Which of 12 crystals that contain germanium has a maximum zone-centre phonon frequency without LO shift of 353.54 cm⁻¹, within 20.00 cm⁻¹? The maximum zone-centre phonon frequency without LO shift is calculated for one candidate at a time, with PBEsol in the unnamed code.

Values of the volume per atom from earlier calculations are available for all candidates and are listed below.

```
candidate,volume per atom (Å³)
Hf2CoCuGe2 (R3m),16.5
CaCoNiGe2 (I-4m2),15.9
Hf3GeO8 (P-43m),10.6
WMoSiGe (P3m1),15.1
HfGe2SnO6 (P4/mmm),13.2
Pt5Si3Ge2 (P4/mmm),15.0
GeN2 (Pa-3),8.6
WGeC2 (P3m1),12.4
AlCo2Ge2 (P-3m1),13.2
Sr2ReGeO6 (P-3m1),13.5
Ta2SiGe (Pmmm),15.9
Na2GeO2 (P2_12_12_1),14.8
```

Earlier results for crystals that contain germanium show that those with a larger volume per atom mostly have a lower maximum zone-centre phonon frequency without LO shift. This guides the choice of the next candidate.

The first candidate is HfGe2SnO6, and its maximum zone-centre phonon frequency without LO shift comes out as 819.49 cm⁻¹.

The result exceeds the target. The next candidate therefore has a larger volume per atom: Hf2CoCuGe2 (16.5 Å³), which gives 265.67 cm⁻¹.

This is too low, so a crystal with a smaller volume per atom is chosen next: Ta2SiGe, with a volume per atom of 15.9 Å³. It gives 360.12 cm⁻¹.

This agrees with the target of 353.54 cm⁻¹ within the tolerance, which identifies the crystal sought after three runs.